Setting the mean nearest-neighbour distance of NbN (NiAs type) through control of share of N replaced by C

Calculations with PBEsol in Quantum ESPRESSO serve to establish the share of N replaced by C at which NbN (NiAs type) attains a mean nearest-neighbour distance of 2.2071 Å, within 0.0020 Å. The available runs are restricted to the settings 0, 33.3, 66.7, 83.3 and 100 %.

The initial run is made at 0 % and gives 2.1931 Å. Because the initial run was made at the extreme setting and its value was too low, the search could continue in one direction only. At 33.3 % the value is 2.2001 Å. The last two results, joined by a straight line, reach the target at roughly 67 %. At 66.7 %, the nearest available setting, the result is 2.2110 Å. The results for 33.3 % and 66.7 % enclose the target of 2.2071 Å, but both miss it by more than the tolerance, and no other setting lies between them. The best available result is 2.2110 Å, for 66.7 %. A linear estimate puts the target at about 55 %.